The runs below seek the share of Li replaced by Na at which LiNbO3 (R-3) has a lattice parameter a of 5.3852 Å, within 0.0070 Å. All of them were carried out with SevenNet-l3i5 in SevenNet 0.13.0. Because runs are possible only at 0, 25, 50, 75 and 100 %, any setting outside this list lies beyond what the data set can address.

Starting at 100 %, the value obtained is 5.4172 Å. The search began at one end of the settings, where the result turned out too high. Only one direction was left open after that, and the following run, at 75 %, gave 5.3882 Å. That result lies close enough to the target of 5.3852 Å, and no further runs were needed.